Searching point defects in crystals that contain rubidium for a target substitution energy

Which of 8 point defects in crystals that contain rubidium has a substitution energy of 4.739 eV, within 0.060 eV? We calculate the substitution energy with SevenNet-l3i5 in SevenNet, one candidate after another.

The following table shows the change in volume per atom of each candidate, taken from earlier calculations.

| candidate | crystal structure | defect | change in volume (%) |
|---|---|---|---|
| Rb | bcc | K-doped, cell of 32 atoms | 0.390 |
| RbFe2As2 | I4/mmm | K-doped, cell of 25 atoms | −0.728 |
| RbNiCl3 | P6_3/mmc | Co-doped, cell of 30 atoms | 0.066 |
| RbZn4As3 | P4/mmm | Sr-doped, cell of 32 atoms | −2.731 |
| Rb2Sc2Bi2S | I4/mmm | Sn-doped, cell of 35 atoms | 0.135 |
| Cs2RbF3 | Fmmm | Se-doped, −1.2% biaxial strain in the (110) plane, cell of 30 atoms | 2.496 |
| RbF | rock salt | K-doped, cell of 32 atoms | −1.018 |
| CsRbCl2 | P4/mmm | Ba-doped, +2% biaxial strain in the (001) plane, cell of 32 atoms | 0.221 |

The choice follows a trend from earlier results for point defects in crystals that contain rubidium: where the change in volume per atom is larger, the substitution energy is mostly higher as well.

1. For the first candidate, Ba-doped CsRbCl2, the calculation yields −2.001 eV.
2. The result is too low. A larger change in volume per atom points to Se-doped Cs2RbF3, with 2.496 %, and the calculation gives 4.777 eV.

The result for Se-doped Cs2RbF3, 4.777 eV, satisfies the target of 4.739 eV, so the search stops after two runs.